Which of 9 films with (11-20) faces that contain arsenic has an ionisation energy of 5.30 eV, within 0.01 eV? To find out, the ionisation energy is calculated with LDA in GPAW 26.7.0 for one candidate at a time. The atomic positions and cell shapes had already been relaxed with r2SCAN before the present calculations.

Earlier calculations provide the band gap of every candidate. These values are collected in the following table.

```
candidate          crystal structure    film  band gap (eV)
AlGaSbAs(11-20)                  R3m   4.2 Å          1.524
Ga2BSbAs2(11-20)                P3m1   9.7 Å          0.584
Al3BiSbAs(11-20)                P3m1   4.3 Å          1.558
AlGa2Sb2As(11-20)               P3m1   8.5 Å          0.775
GaAlAs2(11-20)                  P3m1  12.0 Å          1.192
Ga2AsN(11-20)                    R3m   7.2 Å          0.532
RbAsF6(11-20)                    R-3  11.4 Å          5.257
Ga2InSbAs2(11-20)               P3m1   4.3 Å          1.334
GaInAs2(11-20)                  P3m1   8.3 Å          1.119
```

For films with (11-20) faces that contain arsenic, earlier results indicate that the ionisation energy is mostly higher where the band gap is larger. The choice of candidates follows this trend.

We begin with RbAsF6(11-20), whose ionisation energy comes out at 9.41 eV.

This is too high, so the next candidate should have a smaller band gap. We take GaAlAs2(11-20), with a band gap of 1.192 eV, and obtain 5.30 eV.

This value lies within the tolerance of the target, so this crystal is the one we were looking for.